### A crystal with a chosen formation energy among crystals of space group P4/mmm

We looked for a crystal among 11 crystals of space group P4/mmm whose formation energy is -0.9668 eV/atom, within 0.1000 eV/atom, calculating one candidate at a time using r2SCAN in VASP. Previous calculations already provide the mean nearest-neighbour distance for all candidates. They are collected in the table.

| candidate | mean nearest-neighbour distance (Å) |
|---|---|
| SnPb3Te4 | 3.2264 |
| ScVPb2O6 | 2.0871 |
| FeNi6Pd | 2.4801 |
| NbAlCo2 | 2.5000 |
| La2AlRuO6 | 2.0558 |
| InAu2Bi3 | 3.1745 |
| HgSnSe2 | 2.9286 |
| Cu2ClF | 2.2387 |
| TaPt | 2.8060 |
| Y3InPN3 | 2.4576 |
| CsCd4AsN2 | 2.5654 |

Earlier data on crystals of space group P4/mmm point the way here. Those with a larger mean nearest-neighbour distance mostly show a higher formation energy.

Starting with ScVPb2O6, the calculated formation energy is -2.2860 eV/atom. Below the target, so the search turns to a larger mean nearest-neighbour distance. For CsCd4AsN2, with a mean nearest-neighbour distance of 2.5654 Å, the result is 0.2357 eV/atom. A straight-line estimate through the last two results lands at a mean nearest-neighbour distance of about 2.3373 Å. Since Cu2ClF, at 2.2387 Å, is closest among the rest, it was run next and gave -0.7031 eV/atom. Result: none. Judging by the results so far and the search rule, the mean nearest-neighbour distance of the wanted crystal should be between 2.0871 Å and 2.2387 Å. No candidate left to try has a mean nearest-neighbour distance in that range. The best result, -0.7031 eV/atom, belongs to Cu2ClF.